The Grüneisen parameter should be 1.243, within 0.030. Candidates: 9 crystals of space group I4/mcm, calculated in turn with PET-OMAD-S in UPET 0.3.1. From earlier calculations, the shear modulus of each candidate is known:

```
candidate  shear modulus (GPa)
Ta2Si                       91
Ta2Co                       70
Ti2Fe                       25
CsInSe2                     11
Hf2Ge                       73
BaZrO3                      74
InTlTe2                     13
KHF2                        14
KInTe2                      11
```

For crystals of space group I4/mcm, earlier results link shear modulus and Grüneisen parameter: where the shear modulus is higher, the Grüneisen parameter is mostly larger as well. This sets the order of the search.

1. The search starts at InTlTe2, which gives a Grüneisen parameter of 1.589.
2. Too high. CsInSe2, whose shear modulus is 11 GPa, is lower in shear modulus and gives 1.234.

The result is close enough to 1.243, and the search ends with this crystal.